We want the biaxial strain in the (001) plane at which Sc3In2N5 (I4/mmm) has a mean nearest-neighbour distance of 2.2474 Å, to within 0.0008 Å, and we find it with PBE calculations in Quantum ESPRESSO. The possible settings are -3, -2, -1 and 0 %. Runs at other values are not an option.

The search opens at 0 %, with a result of 2.2494 Å. The value so far is too high. Since stretching a crystal usually moves its atoms apart, the next setting to try is -1 %, which gives 2.2474 Å. This is close enough to the target of 2.2474 Å, and the search stops.